Which of 8 films that contain germanium has an electron affinity of 3.5 eV, within 0.1 eV? We calculate the electron affinity for one candidate at a time, with rev-vdW-DF2 in CP2K. We take the structures as relaxed with PBE.

We already know the band gap of every candidate from earlier calculations. Here they are.

<table>
<tr><th>candidate</th><th>crystal structure</th><th>film</th><th>band gap (eV)</th></tr>
<tr><td>Si3Ge3SnC(010)</td><td>Cm</td><td>3.8 Å</td><td>0.710</td></tr>
<tr><td>Si2Ge3Sn(100)</td><td>Pmn2_1</td><td>6.2 Å, H-capped</td><td>1.444</td></tr>
<tr><td>SiGe2Sn(11-20)</td><td>P3m1</td><td>8.3 Å, H-capped</td><td>1.250</td></tr>
<tr><td>Ge3TeSeS(010)</td><td>Cm</td><td>4.0 Å</td><td>0.916</td></tr>
<tr><td>SnGeSiC(11-20)</td><td>P3m1</td><td>7.5 Å</td><td>0.173</td></tr>
<tr><td>Ge5Sn(11-20)</td><td>P3m1</td><td>8.4 Å, H-capped</td><td>0.675</td></tr>
<tr><td>SiGe(001)</td><td>Pnma</td><td>6.8 Å, H-capped</td><td>0.956</td></tr>
<tr><td>Si2Ge2SnC(100)</td><td>Imm2</td><td>3.8 Å</td><td>0.854</td></tr>
</table>

For films that contain germanium, earlier results link the two properties: when the band gap is larger, the electron affinity is mostly smaller. We choose candidates with this in mind.

SnGeSiC(11-20) goes first. It gives 4.3 eV. The result lies above the target. The next candidate needs a larger band gap. We take SiGe2Sn(11-20) (1.250 eV) and get 3.6 eV. This crystal meets the target. No further calculation is needed.